**Finding a crystal with a chosen longitudinal speed of sound among crystals of space group P3m1 that contain selenium**

We have 14 crystals of space group P3m1 that contain selenium and want one with a longitudinal speed of sound of 3.362 km/s, give or take 0.040 km/s. The longitudinal speed of sound is calculated with PET-OMAD-S, using UPET 0.3.1, for one crystal at a time.

For each candidate, the mean nearest-neighbour distance is known from previous calculations. We list these values first.

| candidate | mean nearest-neighbour distance (Å) |
|---|---|
| ZnCd3TeSe3 | 2.5871 |
| Cd2SeS | 2.5526 |
| Zn2CdSe3 | 2.4679 |
| Ge2SnTe2Se | 2.8493 |
| Zn3Cd3Se5S | 2.4729 |
| MgCd2Te2Se | 2.7112 |
| Zn4Te3Se | 2.5575 |
| MgCd2SeS2 | 2.5013 |
| Hg4Te2SeS | 2.6751 |
| ZnCd2Se3 | 2.5360 |
| Cd3HgTeSe3 | 2.6621 |
| MgCdHgSe3 | 2.6075 |
| MgBeSe2 | 2.3112 |
| MgHg3Se2S2 | 2.5540 |

We can use what is known about crystals of space group P3m1 that contain selenium. In earlier results, those with a larger mean nearest-neighbour distance mostly had a lower longitudinal speed of sound, and we choose the next candidate accordingly. The search starts at ZnCd3TeSe3, and the longitudinal speed of sound we obtain is 3.554 km/s. To bring the result down, we pick a crystal with a larger mean nearest-neighbour distance, namely MgCdHgSe3 at 2.6075 Å. The calculation gives 3.375 km/s. This crystal is the one we were looking for, since its result lies within the tolerance of the target.